## Determination of the strain along [1-100] under uniaxial stress at which Sc3InN4 (R-3m) attains a specified uniaxial stress

The strain along [1-100] under uniaxial stress at which the uniaxial stress of Sc3InN4 (R-3m) reaches −1.94 GPa, within 0.20 GPa, is sought. It is determined by calculations with CHGNet 0.3.0 in the chgnet package. Runs are limited to the following settings: -1.5, -0.75, +0.75 and +1.5 %.

The initial run is carried out at +0.75 % and gives 1.29 GPa. The current value being too high, the next setting is taken on the side indicated by the fact that more stretching needs more tensile stress. At −1.5 %, −2.44 GPa is found. Between −1.5 % and +0.75 % the target must be crossed, so −0.75 % is taken next, with the result −1.20 GPa. A setting that meets the tolerance is not found. The target, −1.94 GPa, is bracketed by the results for the neighbouring settings −1.5 % and −0.75 %. The closer of these is −1.5 %, which gives −2.44 GPa. An estimate of about −1.20 % for the setting that would reach the target is obtained by linear interpolation.